We seek the biaxial strain in the (001) plane at which Zr6Al2CO (C2/m) has a volume per atom of 17.348 Å³, within 0.040 Å³. The answer comes from LDA calculations in CP2K. Only the settings -1.2, 0, +1.2 and +2.4 % are available for runs.

A first run at +1.2 % gives 17.080 Å³.

The value so far is too low. It is known that stretching a crystal usually gives it more volume. The next run therefore used +2.4 % and gave 17.346 Å³. This matches the target within the tolerance, so the search ends after two runs.